Finding a crystal with a set in-plane Young's modulus among single layers

Which of 10 single layers has an in-plane Young's modulus of 68.8 N/m, within 0.6 N/m? The in-plane Young's modulus is calculated with rVV10 in the unnamed plane-wave code, one candidate at a time.

Previous calculations provide the mean nearest-neighbour distance for each candidate, shown in the table.

```
candidate    mean nearest-neighbour distance (Å)
GeSb2Te3Se                                 2.964
GeBi2Te2Se2                                2.957
Sc2GeTe3Se                                 2.828
SnAs2Te2Se2                                2.844
Sc2GeTe2Se2                                2.764
SnSb2Te2Se2                                2.975
Sc2SnTe2Se2                                2.836
SnBi2Te2Se2                                3.023
GeBi2Te3Se                                 3.014
GeSb2Te2Se2                                2.908
```

Among single layers, a larger mean nearest-neighbour distance has mostly gone with a lower in-plane Young's modulus in earlier results, and the search uses this.

The calculation for SnSb2Te2Se2, the first candidate, yields 73.6 N/m. Above the target. Next is SnBi2Te2Se2, whose mean nearest-neighbour distance is larger at 3.023 Å, with a result of 68.4 N/m. It meets the target 68.8 N/m, and the search ends with this crystal.